What biaxial strain in the (100) plane gives Al3GaB2P6 (Cm) a volume per atom of 16.43 Å³, within 0.05 Å³? PBE calculations in VASP provide the answer. Calculations are available only at -4.5, -3, -1.5 and 0 %.

The search starts at 0 %, which gives 17.48 Å³. So far the result is too high, and stretching a crystal usually gives it more volume. The search therefore continues with -1.5 %, giving 17.12 Å³. Through the last two results, a straight line meets the target at about -4.4 %, so the next run is at -4.5 %. It gives 16.41 Å³. This is within the tolerance, so the search ends after three runs.